**Finding the strain along [0001] under uniaxial stress that gives Ti2SnC (P6_3/mmc) the wanted transverse strain**

At which strain along [0001] under uniaxial stress does the transverse strain of Ti2SnC (P6_3/mmc) reach 0.189 %, within 0.040 %? We answer this with calculations using PBEsol in the unnamed plane-wave code. We can only run the calculations at the following settings: -2, -1, +1 and +2 %. Values in between are not available.

The first run, at +1 %, gives -0.207 %. The current result is too low. We can use what we know, namely that a crystal that is stretched in one direction usually shrinks across it, to pick -1 % as the next setting. It gives 0.216 %. This result is within the tolerance, and we are done after two runs. Interpolating between the runs, the value would be exactly 0.189 % at about -0.87 %.